Minimum direct gap of GaInO3 (Cm) as a function of strain along [001] under uniaxial stress

The question is which strain along [001] under uniaxial stress brings the minimum direct gap of GaInO3 (Cm) to 1.185 eV, with a tolerance of 0.008 eV. It is answered with PBEsol calculations in the unnamed code. Results can be obtained for -1.6, -0.8, 0, +0.8 and +1.6 %, and for no setting in between or beyond.

A first run at +0.8 % yields 1.227 eV. This is above the target, and one run does not show which direction lowers it, so a second run is made at +1.6 %. It gives 1.188 eV. This meets the target within the tolerance. The search ends after two runs.